We search 9 boron-doped crystals for a maximum gap near the Fermi level of 4.2 eV within 0.1 eV. The maximum gap near the Fermi level of each candidate is calculated separately with r2SCAN in GPAW.

For each candidate, the change in volume per atom has been calculated before. These values are summarised in the table that follows.

| candidate | crystal structure | defect | change in volume (%) |
|---|---|---|---|
| Si5Ge6Sn | Pm | B-doped, cell of 24 atoms | -3.5 |
| C | diamond | B-doped, cell of 32 atoms | 1.0 |
| SiGe2 | Pm | B-doped, cell of 24 atoms | -3.6 |
| Ge2SiN4 | R3m | B-doped, cell of 28 atoms | -1.9 |
| GaAs | zinc blende | B-doped, cell of 32 atoms | -2.9 |
| SiC | zinc blende | B-doped, cell of 32 atoms | -2.0 |
| SiGe | zinc blende | B-doped, cell of 32 atoms | -2.6 |
| HfSiC2 | R3m | B-doped, cell of 28 atoms | -2.0 |
| SiGe5 | P3m1 | B-doped, cell of 36 atoms | -2.3 |

Earlier results for boron-doped crystals show that those with a larger change in volume per atom mostly have a larger maximum gap near the Fermi level. This guides the choice among the candidates.

1. The first candidate is B-doped SiGe2, with a maximum gap near the Fermi level of 0.6 eV.
2. Since the value is too low, B-doped C is taken next for its larger change in volume per atom of 1.0 %. The result is 4.2 eV.

This crystal is the one that was sought. Its value matches the target of 4.2 eV within the tolerance.